Exercise: find the biaxial strain in the (0001) plane for which the density of GaP (R-3m) equals 4.001 g/cm³ to within 0.020 g/cm³. We use MACE-MPA-0, as implemented in MACE. The calculations are limited to the settings 0, +1.2, +2.4 and +3.6 %.

A first calculation at 0 % yields 4.049 g/cm³. The value so far is too high. We know that stretching a crystal usually lowers its density. This tells us which side to search. The next setting is +2.4 %, and it gives 3.902 g/cm³. A straight line through the last two runs reaches the target at about +0.8 %. The nearest available setting is +1.2 %. It gives 3.974 g/cm³. The results for 0 % and +1.2 % lie on either side of 4.001 g/cm³. These two settings are neighbours. Neither is within the tolerance. We therefore keep +1.2 %, whose result is 3.974 g/cm³. The target would be reached at about +0.8 % on a straight line between them.

The table that follows repeats each run described above. The runs are given in the order in which they were made.

| strain (%) | density (g/cm³) |
|---|---|
| 0 | 4.049 |
| 2.4 | 3.902 |
| 1.2 | 3.974 |